We sought, among 11 crystals of four elements, a crystal with a maximum zone-centre phonon frequency without LO shift of 905 cm⁻¹, within 10 cm⁻¹. The maximum zone-centre phonon frequency without LO shift was calculated for one candidate at a time with LDA in CP2K.

For reference, the values of volume per atom obtained in earlier calculations are summarised below for all candidates.

| candidate | structure | volume per atom (Å³) |
|---|---|---|
| Al2GaSbAs2 | P3m1 | 24.3 |
| Ga3SbPN | P3m1 | 19.2 |
| SnSb2Te2Se2 | R-3m | 27.4 |
| Ga3BiAsP | Imm2 | 23.8 |
| GeBi2Te3S | R3m | 28.7 |
| ZnAlGaSe4 | I-4 | 22.9 |
| Cs2GeSnCl6 | P4/mmm | 29.5 |
| Ga4TeSeS2 | Pm | 24.6 |
| ZnCdHgS3 | P3m1 | 22.5 |
| ZrTiGe2O6 | P4mm | 12.5 |
| Cr2AsIBr2 | Pmm2 | 23.7 |

Previous results for crystals of four elements show a general tendency for the maximum zone-centre phonon frequency without LO shift to be lower when the volume per atom is larger, and candidates were chosen with this in mind. The first candidate is Ga4TeSeS2, for which the maximum zone-centre phonon frequency without LO shift comes out at 372 cm⁻¹. The result is under the target, so we moved to ZrTiGe2O6, a crystal with a smaller volume per atom (12.5 Å³). Its value is 899 cm⁻¹. The search thus ends with this crystal, whose value agrees with the target of 905 cm⁻¹ within the tolerance.